## Target minimum direct gap in crystals that contain bismuth

The question is which of 11 crystals that contain bismuth reaches a minimum direct gap of 2.12 eV, with a tolerance of 0.08 eV. Candidates are calculated individually with HSE03 in VASP. The calculations use geometries relaxed earlier with PBE+D3(BJ). The candidates and their known mean atomic mass are as follows.

```
candidate         mean atomic mass (u)
Bi2S3 (R-3m)                       103
Bi2SI2O (P-4m2)                    120
NbBiCl8 (C2/m)                      59
Bi2SBr2O (P-4m2)                   104
BiSbTe3 (C2/m)                     143
BiSbTeSe2 (R3m)                    123
BiSb3Te3Se3 (Cm)                   119
NbBiI8 (C2/m)                      132
BiSbTe3 (R3m)                      143
BiBr3 (P-31m)                      112
Bi2SCl2O (P-4m2)                    89
```

The candidates are crystals that contain bismuth. For such crystals that contain bismuth, earlier results link a higher mean atomic mass with a smaller minimum direct gap in most cases. The choice relies on this link.

1. Starting with BiSb3Te3Se3, the result is 0.26 eV.
2. The value falls short of the target, so the search moves to a lower mean atomic mass. Bi2SCl2O, at 89 u, gives 2.19 eV.

With this result the target of 2.12 eV is met, and the search stops after two runs.